## Target effective hole mass among crystals that contain aluminium

Here I try to find, out of 9 crystals that contain aluminium, one whose effective hole mass is 1.69 mₑ within 0.06 mₑ. Each candidate is calculated separately with PBE in VASP 6.6.1. From earlier calculations, I already have the minimum direct gap for every candidate:

```
candidate,minimum direct gap (eV)
Lu2YAl3O9 (Cmmm),3.6
MgAl2N2 (R-3m),1.7
Al6GaAs6P (Imm2),1.4
AlGa4P5 (R3m),1.7
Y3Al2BN6 (P3m1),1.9
YAlO3 (R-3),4.8
GaAl3As4 (R3m),1.1
Al5Bi2Sb3 (R3m),0.3
Sc2AlGaN4 (C2/m),1.6
```

I chose candidates with this in mind: among crystals that contain aluminium, earlier results show that the effective hole mass is mostly larger where the minimum direct gap is larger.

I start with GaAl3As4, whose effective hole mass comes out at 0.18 mₑ. That is too low, so I take a crystal with a larger minimum direct gap next: Lu2YAl3O9, with 3.6 eV. It gives 0.76 mₑ. The result is too low. I move to a larger minimum direct gap and try YAlO3 (4.8 eV), which gives 1.77 mₑ. I am ending the search without a match. From the results so far and the rule that guided the search, the crystal I want should have a minimum direct gap between 3.6 eV and 4.8 eV, but none of the untried candidates falls in that range. The closest result was that of YAlO3, at 1.77 mₑ.